Calculations with PBEsol, performed with Quantum ESPRESSO 7.5, are used to establish at which strain along [110] under uniaxial stress the mean nearest-neighbour distance of AlAs (zinc blende) comes to 2.4392 Å within 0.0010 Å. The settings open to calculation are restricted to -3, -1.5, 0, +1.5 and +3 %.

A value of 2.4593 Å results from the first run, at 0 %.

The value obtained so far is too high. Since stretching a crystal usually moves its atoms apart, the next run is made at -3 %, which gives 2.4386 Å.

The tolerance is thereby met, and no further runs are needed.

The setting at which exactly 2.4392 Å would be reached is estimated by interpolation between the runs as about -2.91 %.